Finding the right share of O replaced by S for a target band gap of MgO (rock salt)

Using PBEsol in Quantum ESPRESSO, we search for the share of O replaced by S that gives MgO (rock salt) a band gap of 3.73 eV, within a tolerance of 0.10 eV. In this set of calculations, runs are possible at 0, 25, 50 and 100 % and nowhere in between.

The first run, at 100 %, gives 2.74 eV.

We started at the edge of the range and landed too low. From here the search can only go one way, so we try 50 %. This gives 3.13 eV.

Right direction, too small a step. Going on to 0 % gives 4.68 eV.

Going by a straight line through the two latest runs, the target sits at about 31 %. We run at 25 % and obtain 3.73 eV.

This lands close enough to 3.73 eV, and we stop.